Calculations with r2SCAN in the unnamed code are used to determine the pressure at which the minimum direct gap of TiCoSb (half-Heusler) comes to 1.96 eV, within a tolerance of 0.01 eV. For this question we are restricted to runs at 0, 2, 4 and 6 GPa.

A first calculation at 0 GPa returns 1.93 eV.

With the first setting at the end of the range giving a value that is too low, there is only one direction left in which to look. The search therefore continues with 4 GPa, which yields 1.99 eV.

If the last two results are joined by a straight line, the target falls at about 2.0 GPa. The closest setting on offer is 2 GPa, which gives 1.96 eV.

This lies within the tolerance of the target, so the search ends here.

The following table brings together all of these runs and keeps them in the order in which they were made.

| pressure (GPa) | minimum direct gap (eV) |
|---|---|
| 0 | 1.93 |
| 4 | 1.99 |
| 2 | 1.96 |